A value of the strain along [010] under uniaxial stress is looked for at which the maximum zone-centre phonon frequency without LO shift of BaSnP2O8 (C2/m) lies within 0.5 cm⁻¹ of 1141.9 cm⁻¹. The calculations are done in the unnamed plane-wave code with PBE. The choice of settings is limited, since a run can be set up only at -4.5, -3, -1.5 and 0 %.

First, the calculation is run at -4.5 %, giving 1149.0 cm⁻¹.

A value that is too high was found at the first setting, which lies at the edge of the available range. All remaining candidates are on one side of it. -1.5 % is therefore chosen, and the result is 1141.9 cm⁻¹.

With 1141.9 cm⁻¹ at -1.5 %, the target of 1141.9 cm⁻¹ is met, after two runs in total.